# Strain along [11-20] under uniaxial stress and the band gap of SiC (wurtzite)

I wanted to know at which strain along [11-20] under uniaxial stress the band gap of SiC (wurtzite) reaches 3.06 eV, within 0.01 eV. I answered this with calculations using G0W0@PBE in VASP. I had relaxed the crystal structures with PBEsol before these calculations. Calculations are possible at -1.5, -1, -0.5 and 0 % only, and at no other setting.

The first run, at 0 %, gives 3.13 eV.

At the extreme setting used first, the result was too high. I therefore turned to the remaining side and ran −0.5 %, which gives 3.08 eV.

Since the step went the right way but stopped short, I continued to −1 %, which gives 3.03 eV.

The target of 3.06 eV lies between the results for −1 % and −0.5 %, two neighbouring settings, but neither result is within the tolerance. The closer of the two is −0.5 %, with 3.08 eV. A straight line between the two results reaches 3.06 eV at about −0.70 %.